# Selecting from crystals of space group R3c for a required effective hole mass

We look for a crystal with an effective hole mass of 0.767 mₑ, give or take 0.060 mₑ, among 13 crystals of space group R3c. Each candidate is calculated in turn with r2SCAN in the unnamed plane-wave code.

From earlier calculations, the minimum direct gap of each candidate is already known. The values are listed below.

```json
[
  {"candidate": "AlGaO3", "minimum direct gap (eV)": 4.9},
  {"candidate": "LiNbO3", "minimum direct gap (eV)": 4.1},
  {"candidate": "InBiC3N6", "minimum direct gap (eV)": 3.1},
  {"candidate": "NbAgS3", "minimum direct gap (eV)": 0.9},
  {"candidate": "ZnSnO3", "minimum direct gap (eV)": 2.0},
  {"candidate": "GaInS3", "minimum direct gap (eV)": 1.0},
  {"candidate": "ZrCdO3", "minimum direct gap (eV)": 3.2},
  {"candidate": "CdSnO3", "minimum direct gap (eV)": 1.5},
  {"candidate": "TaAgS3", "minimum direct gap (eV)": 1.2},
  {"candidate": "LiSbS3", "minimum direct gap (eV)": 0.8},
  {"candidate": "NaNbS3", "minimum direct gap (eV)": 1.3},
  {"candidate": "MgSiO3", "minimum direct gap (eV)": 6.5},
  {"candidate": "ScInC3N6", "minimum direct gap (eV)": 3.2}
]
```

Among crystals of space group R3c, a larger minimum direct gap mostly goes with a larger effective hole mass, according to earlier results. This guided which candidate to try next. Our first candidate, InBiC3N6, gives an effective hole mass of 2.444 mₑ. Since the value is too high, the next choice is LiSbS3, with a smaller minimum direct gap of 0.8 eV. Its result is 0.807 mₑ. With 0.807 mₑ, LiSbS3 is within tolerance, so it is the answer. In total we needed two runs.